# A screen of crystals of four elements for a target formation energy

The search covers 9 crystals of four elements. Its aim is a formation energy of −0.93 eV/atom, within 0.10 eV/atom. Each step is one calculation with PBEsol in VASP. The following table shows the mean nearest-neighbour distance for each candidate. The values come from earlier calculations.

| candidate | structure | mean nearest-neighbour distance (Å) |
|---|---|---|
| MnFe2PdB2 | Cmm2 | 2.16 |
| Ba2Li3LaO7 | Pmmm | 2.11 |
| Sc3GaIn2N6 | Cm | 2.05 |
| Al2Ni2CuPt | P-4m2 | 2.42 |
| CoAgSi2As2 | R3m | 2.42 |
| Tl2SnPbI6 | P4/mmm | 3.30 |
| Ca2ZrTiO6 | P4/mmm | 2.12 |
| HfTi2NbO8 | P2 | 1.96 |
| Nb3VFe4Sb4 | P-43m | 2.53 |

The choice of candidate follows a rule for crystals of four elements. In earlier results, a larger mean nearest-neighbour distance mostly came with a higher formation energy.

1. The first candidate is Al2Ni2CuPt. Its formation energy comes out as −0.18 eV/atom.
2. The value is too high. The search moves to a smaller mean nearest-neighbour distance. For MnFe2PdB2, with 2.16 Å, the result is −0.22 eV/atom.
3. This is above the target. The next candidate should have a smaller mean nearest-neighbour distance. The choice is Sc3GaIn2N6 (2.05 Å), which gives −0.98 eV/atom.

This is the crystal sought. The search stops after three runs.